Using the unnamed code and PBEsol, we sought the shear strain between [1-100] and [0001] at which the mean nearest-neighbour distance of PdTe (NiAs type) comes to 2.7725 Å, with a tolerance of 0.0010 Å. The possible settings are 0, +0.75, +1.5 and +2.25 %, and no others.

At 0 %, the starting value is 2.7807 Å. Since the first run was already at an end of the range and came out too high, all remaining settings lie on one side. +0.75 % is next and gives 2.7728 Å. That is within tolerance, so no further run is needed. The search took two runs.